The task is set for Si3Ge3N8 (R3). At which biaxial strain in the (0001) plane does its band gap come to 3.13 eV, within 0.01 eV? Calculations with PBEsol in Quantum ESPRESSO 7.5 are used to answer this. No settings other than -3.6, -2.4, -1.2 and 0 % can be used for the runs.

The starting point is -2.4 %. There, 3.11 eV is found. This result is too low. To find the direction, a second run is needed. At -1.2 %, it gives 3.04 eV. That step led away from the target. The next run is made at -3.6 %, giving 3.13 eV. This is within the tolerance, and the search ends.

The table below lists each run from the text above. The order is that in which the runs were made.

| strain (%) | band gap (eV) |
|---|---|
| -2.4 | 3.11 |
| -1.2 | 3.04 |
| -3.6 | 3.13 |